# AlInBi2 (P-4m2): steering its volume per atom with the biaxial strain in the (001) plane

We look for the biaxial strain in the (001) plane that gives AlInBi2 (P-4m2) a volume per atom of 36.822 Å³, within 0.040 Å³, using PBE calculations in VASP 6.6.1. The available runs cover 0, +0.8, +1.6 and +2.4 % and nothing in between.

At 0 %, the first calculation yields 36.570 Å³. So far the result is too low, and stretching a crystal usually gives it more volume. That points the search toward +1.6 %, where the value becomes 37.112 Å³.

Treating the change between the last two runs as linear, we expect the target near +0.74 %. The run at +0.8 %, the nearest available, gives 36.846 Å³. The run at +0.8 % gives 36.846 Å³, close enough to 36.822 Å³, and the search ends after three runs.